### Finding the biaxial strain in the (10-10) plane that gives ScInN2 (R-3m) the density we want

We want the biaxial strain in the (10-10) plane at which the density of ScInN2 (R-3m) reaches 6.52 g/cm³, within 0.02 g/cm³, and we find it with PBE calculations in VASP 6.6.1. We can only run calculations at -2, -1, 0, +1 and +2 %, so those are the settings we have to work with.

We begin with +1 %, which gives 6.26 g/cm³. Right now we are too low. Here the physics helps: stretching a crystal usually lowers its density. That points us to -1 %, which gives 6.44 g/cm³. Fitting a straight line to the last two results, we land at roughly -1.9 %. The closest setting is -2 %, and there we get 6.53 g/cm³. Close enough: the result sits within the tolerance, so the search ends here.